At which biaxial strain in the (001) plane does the volume per atom of La2CuO4 (Cmce) come to 13.79 Å³, within 0.02 Å³? This is determined with r2SCAN in VASP. Computations were restricted to -1, 0, +1 and +2 %.

At 0 %, the first run yields 13.62 Å³. The result is too low. It is known that stretching a crystal usually gives it more volume, which points to +2 %. The run at +2 % gives 13.83 Å³. Since the target falls between the results at 0 % and +2 %, we run at +1 %, which lies between them, and obtain 13.73 Å³. Neither +1 % nor +2 %, which are neighbours among the available settings, gives a result within tolerance, although the target 13.79 Å³ lies between their results. Of the two, +2 % is closer, with 13.83 Å³. A linear estimate places the target at about +1.6 %.